We seek, among 14 films with (11-20) faces, a crystal whose surface energy equals 0.43 J/m² to within 0.10 J/m², calculating the surface energy of each candidate in turn with VASP 6.6.1 using PBEsol.

For each of the candidates, the mean nearest-neighbour distance has already been calculated in earlier work, and these values are collected in the table below.

```
candidate,crystal structure,film,mean nearest-neighbour distance (Å)
TaC(11-20),WC type,7.6 Å,2.14
InCuAg2(11-20),P3m1,7.4 Å,2.64
Al3SbAs2(11-20),P3m1,6.2 Å,2.49
SrAl2InSb(11-20),P3m1,4.5 Å,2.82
NbN(11-20),WC type,7.3 Å,2.13
Ge2TeSe(11-20),R3m,8.1 Å,2.65
Ni2Pt2SiGe(11-20),P3m1,3.9 Å,2.32
In3Sb2P(11-20),P3m1,4.5 Å,2.64
GePbC(11-20),P-3m1,3.9 Å,1.98
Si3C(11-20),P3m1,10.1 Å,2.00
FeNi(11-20),R-3m,8.7 Å,2.41
Al4NiHg(11-20),R-3m,8.3 Å,2.42
BiSb3(11-20),R3m,4.4 Å,2.91
TaSiC2(11-20),P3m1,9.6 Å,1.91
```

Earlier results for films with (11-20) faces show that those with a larger mean nearest-neighbour distance mostly have a lower surface energy, and this trend guided the choice of candidates. The first calculation, for Si3C(11-20), returns 0.64 J/m². The value lies above the target, which points to a candidate whose mean nearest-neighbour distance is larger. For NbN(11-20), with 2.13 Å, the result is 3.21 J/m². The value for NbN(11-20) departs from the target rather than approaching it, a reminder that the mean nearest-neighbour distance is not the only factor involved. Because the last value is too high, BiSb3(11-20) is chosen next for its larger mean nearest-neighbour distance of 2.91 Å, yielding 0.33 J/m². The crystal thus satisfies the requirement, and the search concluded after three runs.